## Locating a chosen mean nearest-neighbour distance within crystals of space group Fmmm

To find which of 8 crystals of space group Fmmm has a mean nearest-neighbour distance of 2.505 Å within 0.020 Å, I calculated the candidates one by one with LDA in CP2K. The mean atomic mass of each candidate is already known and is listed in the following table.

```
candidate  mean atomic mass (u)
AlCuSn                     69.7
C                          12.0
GaInTeSe                   97.8
AlInCu                     68.4
Sc2GaInN4                  41.3
GaIn2                      99.8
AlGaCu                     53.4
AlTlCu                     98.3
```

Among crystals of space group Fmmm, a higher mean atomic mass has mostly gone with a larger mean nearest-neighbour distance in earlier results, and I chose candidates accordingly.

1. The first candidate is GaIn2, whose mean nearest-neighbour distance comes out as 3.032 Å.
2. Because this is too high, I picked AlInCu next, with a lower mean atomic mass (68.4 u). The calculation yields 2.615 Å.
3. From a linear estimate based on the last two results, the target corresponds to a mean atomic mass near 60.1 u. The closest remaining candidate is AlGaCu, with 53.4 u. Its result is 2.506 Å.

This crystal is therefore the one I was looking for.